At what biaxial strain in the (001) plane would the volume per atom of Ti3TaSi4 (Pmmm) reach 14.43 Å³, within 0.02 Å³? Calculations with LDA in VASP 6.6.1 were used to find out. Only a fixed set of settings was available for the simulations: -0.8, 0, +0.8 and +1.6 %.

The first run, at 0 %, gave 14.21 Å³. The value so far was too low. Since stretching a crystal usually gives it more volume, the next run used +0.8 %, which gave 14.32 Å³. Drawing a straight line through the two latest results suggested about +1.60 %. The nearest setting, +1.6 %, gave 14.43 Å³. The value was within the tolerance of the target, which ended the search after three runs.